The task is to find the biaxial strain in the (001) plane at which Li2O (antifluorite) has a density of 1.935 g/cm³, to within 0.008 g/cm³. The calculations use PBE in VASP 6.6.1. Only the following settings are available for runs: 0, +1.2, +2.4 and +3.6 %.

The first run, at 0 %, gives 2.004 g/cm³. Our current result is too high. We know that stretching a crystal usually lowers its density, and this tells us to move to +2.4 %. There the value is 1.919 g/cm³. The target is enclosed by the runs at 0 % and +2.4 %, and the setting +1.2 % lies between them. There we find 1.961 g/cm³. The available settings +1.2 % and +2.4 % are neighbours, and the target of 1.935 g/cm³ lies between their results, yet neither result is within the tolerance. The closest of the two is +2.4 %, with 1.919 g/cm³. A straight line between the two results reaches the target at about +1.9 %.